Selection by elastic constant C11 within a set of crystals of space group R32

Among 13 crystals of space group R32, the crystal with an elastic constant C11 of 270.84 GPa, within 10.00 GPa, was searched for by calculating candidates individually with MACE-MPA-0 in MACE.

For reference, the previously calculated volume per atom of each candidate is given in the table.

\begin{tabular}{lr}
\hline
candidate & volume per atom (Å³) \\
\hline
LiCuRu2O6 & 10.22 \\
GaInS3 & 20.69 \\
AlInO3 & 10.85 \\
ScGa3B4O12 & 9.64 \\
CrFeO3 & 10.50 \\
ZnIn5 & 25.49 \\
Ta3Nb3Pb2 & 19.06 \\
LaSc2AlO6 & 12.72 \\
SrGeS3 & 24.15 \\
AlGaO3 & 9.33 \\
InFeO3 & 11.94 \\
CdSnO3 & 13.37 \\
LaGa2BO6 & 11.17 \\
\hline
\end{tabular}

In previous work on crystals of space group R32, crystals with a larger volume per atom were found for the most part to have a lower elastic constant C11. This observation informed the order in which candidates were examined.

The search started with LaSc2AlO6, yielding 255.91 GPa. To raise the value, a candidate with a smaller volume per atom was selected. InFeO3, with 11.94 Å³, gave 270.93 GPa. As the value lies within the tolerance, this is the crystal sought, found after two runs.